The task is to find the pressure that puts the effective electron mass of H4SeC7 (Pbca) at 1.68 mₑ, with a tolerance of 0.05 mₑ. We calculate with r2SCAN+rVV10, using the unnamed plane-wave code. The available settings are 0, 1, 2 and 4 GPa. There are no runs at any other setting.

The first calculation, at 0 GPa, yields 2.43 mₑ.

Too high at an extreme setting means the search can only move one way. The next run uses 2 GPa and returns 1.70 mₑ. This lies within the tolerance of the target, and the search is done.